I searched for the biaxial strain in the (001) plane that gave Sr2HfRuO6 (C2/m) a volume per atom of 13.9 Å³ within 0.1 Å³, calculating each setting with MACE-MPA-0 in MACE. Runs were possible at 0, +1.5, +3 and +4.5 % and at no other settings.

My first run was at 0 %. It gave 13.3 Å³.

With the result too low, I used the fact that stretching a crystal usually gives it more volume to pick the side of the next step. +1.5 % gave 13.5 Å³.

The last two runs, joined by a straight line, pointed to about +4.5 %. The closest setting I could use was +4.5 %, and it gave 13.9 Å³.

With that run inside the tolerance, the search was complete after three runs.